Finding the pressure at which BaSnN3 (cubic perovskite) reaches a chosen density of states near the Fermi level

The aim here is a density of states near the Fermi level of 1.110 states/eV per atom for BaSnN3 (cubic perovskite), accurate to 0.005 states/eV per atom, and the setting to vary is the pressure. All runs use PBE in VASP 6.6.1. The calculations are limited to a fixed set of settings, namely 0, 1.5, 3 and 6 GPa, and no values in between are available.

Starting at 0 GPa, we find 1.202 states/eV per atom. With the first run at one end of the range and its value too high, there is only one direction left to search. 3 GPa comes next and yields 1.153 states/eV per atom.

Treating the last two runs as lying on a straight line, the target falls at about 5.6 GPa. At 6 GPa, the nearest available setting, we find 1.107 states/eV per atom. With this the target of 1.110 states/eV per atom is reached within the tolerance, and the search ends after three runs.